I searched for the strain along [001] under uniaxial stress at which the mean nearest-neighbour distance of WO3 (ReO3 type) is 1.883 Å, give or take 0.002 Å, using vdW-DF-cx in SIESTA. The setup allows runs at -4.5, -3, -1.5 and 0 %, but not at any other setting.

The first run, at 0 %, gave 1.909 Å.

With the current value too high, and given that stretching a crystal usually moves its atoms apart, the sensible next step was -3 %. It produced 1.882 Å.

Since that falls inside the tolerance, no further runs were needed. In total it took two runs.

For exactly 1.883 Å, interpolating between the runs suggests roughly -2.89 %.